The task is to find the share of Te replaced by Se at which MgTe (zinc blende) has a density of 3.58 g/cm³, within 0.03 g/cm³. Calculations with PBEsol in VASP provide the answer. For this task, you pick your runs from 0, 25, 50, 75 and 100 % and from nothing else.

The search begins at 25 %, which gives 3.69 g/cm³. The value is above the target. A single run gives no direction, so you try 75 % next and get 3.44 g/cm³. The last two runs, joined by a straight line, suggest about 47 %. The closest available choice is 50 %, and it yields 3.58 g/cm³. This lies within the tolerance, so the search stops.

All runs from the steps above appear in the next table, in the order in which they were made.

\begin{tabular}{lr}
\hline
share replaced (\%) & density (g/cm³) \\
\hline
25 & 3.69 \\
75 & 3.44 \\
50 & 3.58 \\
\hline
\end{tabular}